The search is for a crystal among 13 crystals that contain aluminium whose band gap is 1.731 eV within 0.100 eV. Calculations with optB86b-vdW in VASP 6.6.1 are done for one candidate at a time. Geometries were taken from a previous relaxation with r2SCAN.

The mean atomic mass is already known for every candidate and is listed below.

\begin{tabular}{lrr}
\hline
candidate & structure & mean atomic mass (u) \\
\hline
TiAl2NiCu4 & Pmmm & 52 \\
Al4GaIr5 & P4/mmm & 114 \\
Al6Sb2AsP3 & P3m1 & 48 \\
Al5GaSb6 & P3m1 & 78 \\
Sc3AlIn2N6 & Cm & 40 \\
Nb6AlSn & Pm-3 & 88 \\
ZnAlGaS4 & I-4 & 41 \\
Zn2AlInO5 & P6\_3/mmc & 39 \\
AlIn2Sb2N & P3m1 & 86 \\
Al3Ir5 & Cmmm & 130 \\
ZnAlGaO4 & I-4 & 32 \\
Zr3Al & P6\_3/mmc & 75 \\
Ga3AlAs4 & I-42m & 67 \\
\hline
\end{tabular}

Since earlier results for crystals that contain aluminium show that a smaller band gap is mostly found together with a higher mean atomic mass, the candidates were chosen accordingly.

Starting with TiAl2NiCu4, a value of 0.000 eV is found. As the result is below the target, ZnAlGaO4 was chosen next for its lower mean atomic mass (32 u). This gives 2.708 eV. A linear estimate from the last two results places the target near a mean atomic mass of 39 u. The closest remaining candidate is Zn2AlInO5, at 39 u, which gives 1.678 eV. With the target of 1.731 eV matched within tolerance, the search ends at this crystal after three runs.